At which pressure does the density of ZrWO5 (I4mm) come to 5.2 g/cm³ within 0.2 g/cm³? This was determined from a series of PBEsol calculations performed with Quantum ESPRESSO. Runs are available at 0, 5, 10, 15 and 20 GPa and at no other settings.

A calculation at 0 GPa gives a value of 4.3 g/cm³. The current value is too low. As pressure raises the density, the appropriate next setting is 5 GPa, and this yields 4.5 g/cm³. The last two values, joined by a straight line, point to about 22.5 GPa. Since 20 GPa is the closest available setting, it was used next and gives 6.2 g/cm³. A straight line through the last two runs reaches the target at about 11.2 GPa. The nearest available setting is 10 GPa, which gives 4.9 g/cm³. The target therefore lies between the results at 10 GPa and 20 GPa, so 15 GPa, which lies between them, was tried next. It gives 5.8 g/cm³. Although the target of 5.2 g/cm³ is bracketed by the results for the adjacent settings 10 GPa and 15 GPa, both lie outside the tolerance. Of the two, 10 GPa gives the closer value, 4.9 g/cm³. Linear interpolation suggests that the target would be reached at roughly 11.7 GPa.